I want the pressure at which the minimum direct gap of ZnSn3O4 (P4mm) reaches 1.340 eV, within 0.010 eV. I calculate it with LDA in CP2K. The structures were relaxed beforehand with r2SCAN+rVV10. I can only run the calculation at 0, 1.5, 3, 4.5 and 6 GPa.

Starting point 0 GPa. Result: 1.585 eV. I started at one end of the available settings and the value was too high. Every remaining setting lies on one side. With 3 GPa the value is 1.366 eV. Right way, too small a step. I try 4.5 GPa, which gives 1.297 eV. I found no setting within the tolerance. Between the neighbours 3 GPa and 4.5 GPa the result passes 1.340 eV, at about 3.6 GPa if I draw a straight line. The nearer of the two is 3 GPa, with 1.366 eV.